### Picking a crystal by formation energy among crystals that contain gallium

Which of 15 crystals that contain gallium has a formation energy of -0.7740 eV/atom, within 0.0800 eV/atom? The formation energy is calculated with PBE in Quantum ESPRESSO 7.5, one candidate at a time.

For every candidate, the mean atomic mass is already available:

```
candidate     structure  mean atomic mass (u)
Ga4SbAsP2           R3m                    67
Ga7Sb4P3           Imm2                    76
AlGa2SbN4         P-4m2                    43
Al2GaInN4            P1                    37
Al2Ga3AsN4          R3m                    39
YGa4InN6             Cm                    47
GaMo6P             Pm-3                    85
Zn3AlGaO6           R3m                    35
Cs2Ga2SO3          R-3m                    61
AlGa6InN8         P-42m                    42
AlGa2InAs2N2       P3m1                    57
AlGa3O6             R-3                    33
GaIn5As6           P3m1                    91
GaIn3Sb3P          Pmm2                   101
LaLuGa2O6        P4/mmm                    55
```

For crystals that contain gallium, the mean atomic mass and the formation energy mostly rise together in earlier results, with a higher mean atomic mass going with a higher formation energy. The choice below follows this. We start with AlGa2InAs2N2. Its formation energy comes out as -0.0007 eV/atom. Too high. A lower mean atomic mass is needed, so Zn3AlGaO6 (35 u) is next, giving -1.8300 eV/atom. A straight line through the last two results puts the target at a mean atomic mass of about 48 u. Among the candidates left, YGa4InN6 comes nearest (47 u), and it gives -0.5211 eV/atom. Drawing a straight line through the last two results gives a mean atomic mass of about 45 u. The closest remaining candidate is AlGa2SbN4, at 43 u, which gives -0.2011 eV/atom. Moving to AlGa2SbN4 took the value away from the target. Since mean atomic mass does not tell the whole story, the search continues. Since the result is too high, we pick a crystal with a lower mean atomic mass, namely Al2GaInN4 (37 u), and get -0.7454 eV/atom. That is close enough to -0.7740 eV/atom: Al2GaInN4 gives -0.7454 eV/atom, and five runs were needed.